This section records a search among 12 crystals with the rock-salt structure for one with a lattice parameter a of 4.823 Å, within 0.070 Å. Each candidate was calculated in turn with SevenNet-0 in SevenNet.

The mean atomic mass of each candidate is already known and is listed below.

```
candidate	mean atomic mass (u)
NdSb	133
MoC	54
NbGe	83
InAs	95
HfN	96
InP	73
LaAs	107
YO	52
ScN	29
LiF	13
InSb	118
SnAs	97
```

For crystals with the rock-salt structure, earlier results indicate that a higher mean atomic mass mostly goes with a larger lattice parameter a, and I chose the candidates with this in mind.

My first calculation was for InAs. The result is 5.754 Å. Too high, so I looked for a lower mean atomic mass and took YO (52 u). The result is 4.861 Å. This crystal is the one I was looking for.